# Minimum direct gap of SiGe2 (Cmcm) as a function of thickness of a hydrogen-capped film with (001) faces

The thickness of a hydrogen-capped film with (001) faces is sought at which the minimum direct gap of SiGe2 (Cmcm) comes to 0.277 eV, to within 0.030 eV. Runs use PBE with GPAW 26.7.0. The answer is limited to the computed settings, which are 6.6, 9.9, 13.1 and 16.4 Å.

A first calculation at 6.6 Å yields 0.798 eV. Because the first run, at the end of the range, gave too high a value, all remaining candidates lie on one side. The next is 9.9 Å, with a result of 0.505 eV. The last step went the right way but not far enough, so 16.4 Å is next. It gives 0.279 eV. The result meets the target of 0.277 eV within the tolerance. The search is complete.

In the following table, the runs are listed in the order in which they were carried out.

```
thickness (Å)  minimum direct gap (eV)
6.6                              0.798
9.9                              0.505
16.4                             0.279
```